The question addressed was at what biaxial strain in its plane the film height of TlBr (single layer) would be 3.219 Å, with a tolerance of 0.006 Å. It was answered by a series of PBE calculations in VASP 6.6.1. No settings other than 0, +0.8, +1.6 and +3.2 % could be used for the runs.

The first run, at 0 %, gave 3.328 Å.
Because the opening run sat at an extreme of the range and its result exceeded the target, the search continued from the one side left open. Setting +1.6 % was tried next and yielded 3.264 Å.
Drawing a straight line through the two most recent results gave an estimate of about +2.72 %. At +3.2 %, the nearest setting available, the value was 3.215 Å.
This met the target of 3.219 Å within the tolerance, and no further runs were made.